Goal: a band gap of 1.515 eV for SiSnC2 (P3m1), within 0.008 eV, set by biaxial strain in the (0001) plane. All runs are PBE calculations in Elk. Before the calculations, each structure was relaxed with PBEsol. Only the following settings are available for runs: -2.25, -1.5, -0.75 and 0 %.

The first run, at 0 %, gives 1.676 eV.

The first run already used a setting at the end of the range, and its value came out too high. That leaves only the settings on one side of it, so the next run uses −1.5 %. It gives 1.576 eV.

The last two runs, joined by a straight line, meet the target at roughly −2.42 %. The next run is at −2.25 %: 1.520 eV.

The target is met within the tolerance, which ends the search.